For AlP (zinc blende), the biaxial strain in the (110) plane is sought at which the in-plane stress comes to -0.975 GPa, with a tolerance of 0.200 GPa. Each run is an LDA calculation in GPAW 26.7.0. Calculations are available only at -1, -0.5, +0.5 and +1 %.

The initial run is made at +0.5 % and gives 0.899 GPa.

It is known that more stretching needs more tensile stress. Given a result that is too high, the search continued with -0.5 %, which gave -0.906 GPa.

The result is close enough to -0.975 GPa to lie within the tolerance, so the search stops here.